Among 12 crystals of two elements, we search for one whose band gap equals 1.156 eV to within 0.200 eV. Each candidate is calculated in turn with PBE0 in VASP. The table below lists the mean atomic mass of each candidate, which is already known.

| candidate | mean atomic mass (u) |
|---|---|
| CdTe (P6_422) | 120.0 |
| GaSb (zinc blende) | 95.7 |
| InN (zinc blende) | 64.4 |
| BP (zinc blende) | 20.9 |
| HgS (wurtzite) | 116.3 |
| CdS (wurtzite) | 72.2 |
| ScN (zinc blende) | 29.5 |
| ZnTe (P6_422) | 96.5 |
| Si3N4 (P6_3/m) | 20.0 |
| InN (wurtzite) | 64.4 |
| MgS (wurtzite) | 28.2 |
| ZnS (wurtzite) | 48.7 |

For crystals of two elements, earlier results indicate that the band gap is mostly smaller where the mean atomic mass is higher. This relation helps in choosing which candidate to try.

The first candidate is ZnTe, and its band gap comes out as 1.925 eV. Being above the target, this result leads us to HgS, which has a higher mean atomic mass of 116.3 u. The calculation returns 1.066 eV. This crystal is therefore the one being looked for, and the search stops.